For BaZr2PbO6 (P4/mmm), the biaxial strain in the (001) plane giving a volume per atom of 14.744 Å³, within 0.020 Å³, was sought. The runs used PBE in VASP 6.6.1. Runs were available for -1, -0.5, 0, +0.5 and +1 %, and only for these.

At 0 %, the starting point, the result was 14.944 Å³. The result up to this point was too high, and stretching a crystal usually gives it more volume. The search accordingly moved to -1 %, where the value was 14.733 Å³. This was within the tolerance, and the search ended after two runs.